### Which of the films with (11-20) faces comes closest to the target electron affinity

Our aim was to identify, among 10 films with (11-20) faces, a crystal with an electron affinity of 3.67 eV to within 0.06 eV. Each candidate's electron affinity was calculated in turn with PBE in CP2K.

As a starting point, the band gap of each candidate, obtained in earlier calculations, is given in the table below.

```
candidate         crystal structure    film  band gap (eV)
MgSnAs2(11-20)                  R3m   8.6 Å          0.588
HfSiC2(11-20)                   R3m   6.6 Å          0.775
HfZnSb2(11-20)                  R3m   4.5 Å          0.610
Al4Bi2SbP(11-20)               P3m1  10.8 Å          0.808
Al3Sb2As(11-20)                P3m1   4.3 Å          1.648
YCuO2(11-20)                   R-3m   3.5 Å          2.468
SiSn2C(11-20)                  P3m1   7.8 Å          0.458
Al2CS(11-20)                   P3m1   5.2 Å          0.822
MgZnO2(11-20)                  P3m1   4.9 Å          2.211
Sc2SeC(11-20)                   R3m   5.7 Å          0.725
```

Earlier results for films with (11-20) faces show that those with a larger band gap mostly have a smaller electron affinity, and this was used to guide the choice of candidates.

A first calculation, for HfSiC2(11-20), yielded an electron affinity of 2.87 eV. The result was too low. We therefore chose a candidate with a smaller band gap, MgSnAs2(11-20) with 0.588 eV, and obtained 4.60 eV. A straight line through the last two results puts the target at a band gap of about 0.689 eV. Of the remaining candidates, Sc2SeC(11-20) comes nearest with 0.725 eV, and it gave 2.91 eV. The last two results, joined by a straight line, suggest a band gap of about 0.663 eV. The nearest remaining candidate is HfZnSb2(11-20) (0.610 eV), for which we found 4.45 eV. No crystal matching the target of 3.67 eV was found. According to the rule that steered the search and the values computed so far, the wanted crystal would have a band gap somewhere between 0.610 eV and 0.725 eV, and the untried candidates all lie outside this window. The result closest to it was Sc2SeC(11-20)'s, at 2.91 eV, after four runs in all.